In this part we want to find the strain along [1-100] under uniaxial stress at which the volume per atom of Na6BiSb (P-6m2) reaches 29.95 Å³, within 0.01 Å³. To answer this we ran calculations with PET-MAD-S 1.6 in UPET 0.3.1. The calculations could be done at -0.5, 0, +0.5 and +1 % only.

We started at 0 % and got 29.87 Å³. So far the value is too low. We know that stretching a crystal usually gives it more volume, so the next step was +0.5 %, which gave 29.95 Å³. This meets the target of 29.95 Å³ within the tolerance, which ends the search.